Among 14 crystals that contain nitrogen, one with a volume per atom of 9.595 Å³ (tolerance 0.600 Å³) is sought. Each candidate is calculated separately, PBE+D3(BJ) in GPAW. The mean atomic mass is already known for every candidate:

\begin{tabular}{lrr}
\hline
candidate & structure & mean atomic mass (u) \\
\hline
WMoN2Cl2 & P-6m2 & 63 \\
TiSiN2F2 & Cmmm & 24 \\
CrN & I4/mmm & 33 \\
B2AsN & Amm2 & 28 \\
AlAgNF & P3m1 & 42 \\
Zn2BrN & P3m1 & 56 \\
ZnSiN2 & P-6m2 & 30 \\
Sr2N & R-3m & 63 \\
GaN & zinc blende & 42 \\
ZnSiN2 & R3m & 30 \\
Al2B2AsPN2 & P-6m2 & 26 \\
In2NCl & Pmn2\_1 & 70 \\
Hf2Ti2Br3N4Cl & Pm & 65 \\
MoN & WC type & 55 \\
\hline
\end{tabular}

The choice of candidates follows a trend seen earlier for crystals that contain nitrogen. Those with a higher mean atomic mass mostly have a larger volume per atom.

Run 1, Hf2Ti2Br3N4Cl: 19.205 Å³.

To bring the value down, CrN is chosen for its lower mean atomic mass (33 u). Result: 9.280 Å³.

This crystal matches the target within the tolerance, which ends the search after two runs.